Matching a wanted electron affinity within a set of films with (010) faces that contain phosphorus

Which of 13 films with (010) faces that contain phosphorus has an electron affinity of 3.813 eV, within 0.060 eV? We calculate the electron affinity one candidate at a time with PBEsol in GPAW. The table below lists the band gap for each candidate, taken from earlier calculations.

| candidate | crystal structure | film | band gap (eV) |
|---|---|---|---|
| Al4Sb2AsP(010) | Cm | 10.4 Å | 0.590 |
| GaIn2P3(010) | Imm2 | 6.1 Å | 0.554 |
| Al2GaP3(010) | Imm2 | 17.4 Å | 1.068 |
| Al6SbAsP4(010) | Cm | 11.9 Å | 0.558 |
| Bi4PClO4(010) | C2/m | 7.7 Å | 1.006 |
| Al4AsP3(010) | Cm | 3.9 Å | 2.096 |
| In3Sb2P(010) | Imm2 | 13.4 Å | 0.343 |
| Al5As3P2(010) | Cm | 5.9 Å | 0.270 |
| Sr3P4(010) | Fdd2 | 12.9 Å | 0.914 |
| Ga5AsP4(010) | Cm | 7.8 Å | 1.143 |
| AlGa5P6(010) | Cm | 5.8 Å | 0.336 |
| AlIn2P3(010) | Imm2 | 12.2 Å | 1.208 |
| Al6As5P(010) | Cm | 18.0 Å | 0.868 |

The choice is guided by earlier results for films with (010) faces that contain phosphorus, where a larger band gap mostly went along with a smaller electron affinity. First up is In3Sb2P(010), which gives 4.240 eV. That result is too high, so a crystal with a larger band gap comes next: Al4Sb2AsP(010), whose band gap is 0.590 eV. It gives 4.575 eV. The result for Al4Sb2AsP(010) moved away from the target, against the rule of thumb, so the band gap is not all that counts. The search goes on. Because the value is too high, the search turns to Ga5AsP4(010), which has a larger band gap (1.143 eV). The calculation gives 4.120 eV. The value is above the target. A larger band gap is therefore sought, and AlIn2P3(010) (1.208 eV) is calculated next, giving 4.092 eV. The value is above the target. A larger band gap is therefore sought, and Al4AsP3(010) (2.096 eV) is calculated next, giving 3.850 eV. This crystal meets the target, and the search ends after five runs.